Among 13 crystals that contain germanium, I'm looking for one whose elastic constant C11 comes to 237 GPa, within 10 GPa. Method: LDA in VASP, one candidate per run. The table lists the formation energy of each candidate, known from previous calculations.

| candidate | structure | formation energy (eV/atom) |
|---|---|---|
| MoSiGe | I4mm | -0.3883 |
| HfPtGe | half-Heusler | -1.0147 |
| MnCrGe2 | Heusler | 0.0903 |
| Cd2Ge | antifluorite | 0.1108 |
| LaGe3 | Cu3Au type | -0.5100 |
| SiGe9 | I-4m2 | 0.0086 |
| ZrHfGe2O8 | I-4m2 | -2.9869 |
| SiGe | zinc blende | 0.0229 |
| GeSn | zinc blende | 0.0305 |
| Si2GeC | P-4m2 | 0.2950 |
| RuGe | CsCl type | -0.2904 |
| SiGe | wurtzite | 0.0348 |
| HfSi4GeN8 | R3m | -1.1473 |

Among crystals that contain germanium, a higher formation energy has mostly gone with a lower elastic constant C11 in earlier results, so the search uses that as a guide.

Starting with ZrHfGe2O8, the calculated elastic constant C11 is 399 GPa. Too high. Going to a higher formation energy, I picked HfSi4GeN8 (-1.1473 eV/atom), which gives 539 GPa. Against the rule of thumb, HfSi4GeN8 moved away from the target. Formation energy is a guide, not the whole story. Since the value exceeds the target, the next candidate is Si2GeC, whose formation energy is higher at 0.2950 eV/atom. Its result is 135 GPa. A straight line through the last two results puts the target at a formation energy of about -0.0691 eV/atom. Among the remaining candidates, SiGe9 comes nearest, at 0.0086 eV/atom. It gives 154 GPa. A linear estimate from the two most recent results suggests a formation energy of approximately -1.2425 eV/atom. The nearest remaining candidate is HfPtGe, with -1.0147 eV/atom, which yields 238 GPa. So this crystal is the one, and no further candidates need checking.